Search among crystals that contain bismuth for a target minimum direct gap

This entry searches 9 crystals that contain bismuth for one with a minimum direct gap of 1.959 eV, within 0.030 eV. Candidates are calculated one by one with PBE+D3 in GPAW. The calculations use structures relaxed beforehand with PBE+D3(BJ).

The table lists the mean atomic mass of all candidates, known beforehand.

| candidate | structure | mean atomic mass (u) |
|---|---|---|
| Bi2Te3 | R-3m | 160 |
| BiSbTeSe2 | R3m | 123 |
| Bi2Te2S | R3m | 141 |
| Bi3SbTe6 | Cm | 151 |
| AgBiSe2 | P3m1 | 119 |
| BiSbTeSe2 | C2/m | 123 |
| BiSb3Te4Se2 | Pm | 124 |
| Bi3SbTe3Se3 | Pm | 137 |
| BiSBr | Pnma | 107 |

For crystals that contain bismuth, earlier results indicate that the minimum direct gap is mostly smaller where the mean atomic mass is higher. The search uses this to decide which candidate to try. Run 1 is BiSbTeSe2 (R3m). Its minimum direct gap comes out as 0.339 eV. Too low, so the search moves to a lower mean atomic mass. BiSBr has 107 u and gives 1.973 eV. This is the crystal searched for. The search ends.